The question here is at which pressure the lattice parameter c of Si5Sn7 (P3m1) reaches 21.7418 Å, within 0.0080 Å. Calculations with PBE in SIESTA are used to answer it. Calculations are available only at the following settings: 0, 0.5, 1 and 1.5 GPa.

We begin at 0 GPa and obtain 21.8410 Å.

The value so far is too high. Since pressure usually shortens the lattice parameters, the next setting to try is 0.5 GPa, which gives 21.7918 Å.

A straight line through the last two runs reaches the target at about 1.01 GPa. The nearest available setting is 1 GPa, which gives 21.7369 Å.

That is close enough to the target of 21.7418 Å, and the search stops.